Goal: one of 13 gallium vacancies with a defect formation energy of 8.973 eV, within 0.300 eV. Candidates are calculated singly with SevenNet-0 in SevenNet.

The outward shift of the neighbours of each candidate is known from earlier calculations and is listed below.

| candidate | crystal structure | defect | mean outward shift of neighbours (Å) |
|---|---|---|---|
| GaB3P4 | P-43m | Ga vacancy, cell of 31 atoms | -0.30 |
| GaIn3Sb3As | Pmm2 | Ga vacancy, cell of 31 atoms | -0.16 |
| GaAs | zinc blende | Ga vacancy, cell of 31 atoms | -0.29 |
| GaInSb2 | R3m | Ga vacancy, cell of 27 atoms | -0.20 |
| GaF3 | R-3c | Ga vacancy, cell of 31 atoms | 0.01 |
| VGaC2 | R3m | Ga vacancy, cell of 27 atoms | 0.02 |
| Li3Ga2Ag3 | P-6m2 | Ga vacancy (site 2 of 2), cell of 23 atoms | 0.01 |
| MgZnGa4O8 | F-43m | Ga vacancy, cell of 27 atoms | 0.21 |
| Ga2Te5 | I4/m | Ga vacancy, cell of 27 atoms | 0.18 |
| HfTiGa4 | I-4m2 | Ga vacancy (next to 6 Ga, 4 Hf and 2 Ti), cell of 23 atoms | -0.03 |
| Ti2GaC | P6_3/mmc | Ga vacancy, cell of 31 atoms | 0.00 |
| Al3GaO6 | R3 | Ga vacancy, cell of 39 atoms | 0.14 |
| Ga3InN4 | P3m1 | Ga vacancy (site 2 of 3), cell of 31 atoms | 0.33 |

For gallium vacancies, earlier results link a larger outward shift of the neighbours to a higher defect formation energy in most cases. I pick candidates with this in mind.

The search begins with the Ga vacancy in GaB3P4. Its defect formation energy is 0.746 eV. Since this falls short, the next candidate should have a larger outward shift of the neighbours. I choose the Ga vacancy in MgZnGa4O8, at 0.21 Å, and get 8.845 eV. This crystal meets the target, and I end the search.